Find one of 9 crystals that contain silicon whose formation energy is -2.587 eV/atom, within 0.100 eV/atom. You compute the candidates one after another using r2SCAN in VASP.

The following table shows, for each candidate, the volume per atom that earlier calculations report.

```
candidate           volume per atom (Å³)
Si3Ge2C (P3m1)                    17.467
TiNbSi2Ge2 (C2)                   15.127
ZrSi2GeO8 (Cm)                    10.437
HfSi2GeO8 (P222_1)                10.327
Ni3Pd2IrSi3 (Amm2)                12.436
Si13Sn (R3)                       20.960
ZrTi7Si8 (Pmmm)                   14.875
Ti3VSi2Ge2 (Pmmm)                 14.839
Hf3Si3P8 (C2)                     20.013
```

For crystals that contain silicon, previous calculations show that volume per atom and formation energy mostly rise together. A larger volume per atom thus points to a higher formation energy, and we choose accordingly.

You start with Si13Sn, which gives 0.035 eV/atom. The result lies above the target. You move to a smaller volume per atom and pick Ni3Pd2IrSi3 (12.436 Å³), which yields -0.590 eV/atom. To bring the value down, you take HfSi2GeO8, with a smaller volume per atom (10.327 Å³), and obtain -2.744 eV/atom. A linear estimate from the last two results points to a volume per atom near 10.481 Å³. The closest remaining candidate is ZrSi2GeO8 (10.437 Å³), which yields -2.633 eV/atom. The value is close enough to -2.587 eV/atom, so this crystal is the answer.